**Adjusting biaxial strain in the (001) plane to reach a target band gap for ZnTe (zinc blende)**

The task is to find the biaxial strain in the (001) plane at which ZnTe (zinc blende) has a band gap of 1.320 eV, to within 0.003 eV. I use PBE+D3(BJ) in Quantum ESPRESSO 7.5 for the runs. Calculations can be run at -0.8, 0, +0.8 and +1.6 %, but not at values in between or beyond these.

I start at 0 %, which gives 1.314 eV. The value is below the target. With a single run I cannot tell which direction raises it, so I try +1.6 % next and get 1.166 eV. The last change made things worse, so I switch to -0.8 % on the opposite side. The result is 1.322 eV. The value is within the tolerance, which completes the search in three runs.

The table below lists every run described above, in the order I made them.

```
strain (%)	band gap (eV)
0	1.314
1.6	1.166
-0.8	1.322
```